A crystal with an effective electron mass of 0.072 mₑ, within 0.010 mₑ, was searched for among 9 crystals of space group Cm. To this end, the effective electron mass was computed with CP2K 2026.2, using PBE, for one candidate at a time. The structures used here were obtained from a preceding relaxation with PBEsol.

The following table lists the candidates together with their band gap, taken from earlier calculations.

```
candidate   band gap (eV)
GaAl3N4             3.575
AlGaIn2Se6          0.982
SrHfTaNbO8          3.175
AlIn2B3N6           1.158
ScGa5N6             2.123
YSc4AlInN7          0.681
Al2InSb3            0.688
Ca5CdO6             2.456
Ga3AlAs4            0.676
```

For crystals of space group Cm, earlier results indicate that the effective electron mass is mostly larger when the band gap is larger. This relation was applied in selecting the candidates.

For SrHfTaNbO8, the first candidate, the effective electron mass was calculated as 1.402 mₑ. Since the value exceeded the target, YSc4AlInN7, with a smaller band gap of 0.681 eV, was calculated next, yielding 0.371 mₑ. This result is too high, so a crystal with a smaller band gap was chosen next: Ga3AlAs4, whose band gap is 0.676 eV. It gave 0.048 mₑ. The search did not yield the wanted crystal. According to the rule followed and the results collected, its band gap should lie between 0.676 eV and 0.681 eV. No candidate that remains untried has a band gap in this interval. The closest result was obtained for Ga3AlAs4, for which 0.048 mₑ was computed.